We search 10 crystals of space group P-4m2 for one with a band gap of 0.625 eV, within 0.070 eV. Each candidate is calculated in turn with revPBE in GPAW 26.7.0.

The table below lists the volume per atom of each candidate, taken from earlier calculations.

| candidate | volume per atom (Å³) |
|---|---|
| Si5Ge6Sn | 23.62 |
| SiC3 | 8.18 |
| HfGeO4 | 11.14 |
| GeSnO4 | 11.47 |
| ScGaN2 | 13.62 |
| CdZnS2 | 23.52 |
| GaInAs2 | 27.21 |
| Si3Pb | 25.33 |
| ZrGeO4 | 11.20 |
| TiGeO4 | 10.69 |

For crystals of space group P-4m2, earlier results suggest that as the volume per atom rises, the band gap tends to fall. That helps in choosing which candidate to try.

Our first choice is HfGeO4, with a result of 0.862 eV. The result is above the target. Next is GeSnO4, with a larger volume per atom of 11.47 Å³, which gives 0.619 eV. This is the crystal we were after, which ends the search after two runs.